Among 14 palladium-doped crystals, we look for a substitution energy of -0.9 eV within 0.1 eV. Candidates are run one after another, with SevenNet-0 in SevenNet 0.13.0. Earlier calculations give the distance to the site's neighbours of each candidate. They are listed below.

```json
[
  {"candidate": "PtSi", "crystal structure": "Pnma", "defect": "Pd-doped, cell of 32 atoms", "mean distance to neighbours (Å)": 2.696},
  {"candidate": "CoSi2", "crystal structure": "fluorite", "defect": "Pd-doped, cell of 24 atoms", "mean distance to neighbours (Å)": 2.480},
  {"candidate": "Pt2Si3", "crystal structure": "P6_3/mmc", "defect": "Pd-doped, cell of 30 atoms", "mean distance to neighbours (Å)": 2.592},
  {"candidate": "VPt3", "crystal structure": "I4/mmm", "defect": "Pd-doped, cell of 32 atoms", "mean distance to neighbours (Å)": 2.769},
  {"candidate": "Cu", "crystal structure": "fcc", "defect": "Pd-doped, cell of 27 atoms", "mean distance to neighbours (Å)": 2.598},
  {"candidate": "CoNiSi2Ge2", "crystal structure": "R3m", "defect": "Pd-doped, cell of 24 atoms", "mean distance to neighbours (Å)": 2.532},
  {"candidate": "SrPt3P", "crystal structure": "P4/nmm", "defect": "Pd-doped, cell of 30 atoms", "mean distance to neighbours (Å)": 2.430},
  {"candidate": "AlNi6Cu", "crystal structure": "P4/mmm", "defect": "Pd-doped, cell of 32 atoms", "mean distance to neighbours (Å)": 2.554},
  {"candidate": "NbCuWMo", "crystal structure": "F-43m", "defect": "Pd-doped, cell of 32 atoms", "mean distance to neighbours (Å)": 2.773},
  {"candidate": "ScAl", "crystal structure": "CsCl type", "defect": "Pd-doped, cell of 32 atoms", "mean distance to neighbours (Å)": 2.862},
  {"candidate": "Pt5Rh", "crystal structure": "P4/mmm", "defect": "Pd-doped, cell of 54 atoms", "mean distance to neighbours (Å)": 2.777},
  {"candidate": "ZnS", "crystal structure": "zinc blende", "defect": "Pd-doped, cell of 32 atoms", "mean distance to neighbours (Å)": 2.369},
  {"candidate": "CoGe", "crystal structure": "P2_13", "defect": "Pd-doped, cell of 32 atoms", "mean distance to neighbours (Å)": 2.737},
  {"candidate": "InNi3", "crystal structure": "Cu3Au type", "defect": "Pd-doped, cell of 32 atoms", "mean distance to neighbours (Å)": 2.708}
]
```

Earlier results for palladium-doped crystals show that a larger distance to the site's neighbours mostly goes with a lower substitution energy. This guides the choice.

The search begins with Pd-doped Cu. The result is -0.3 eV.

The value is above the target. We move to a larger distance to the site's neighbours and try Pd-doped CoGe (2.737 Å), which gives 0.0 eV.

For Pd-doped CoGe, the value moved away from the target. The distance to the site's neighbours does not explain everything, so we keep searching. Since the result is too high, the next candidate has a larger distance to the site's neighbours: Pd-doped ScAl, at 2.862 Å, giving -0.9 eV.

That is the crystal we were after. The search ends.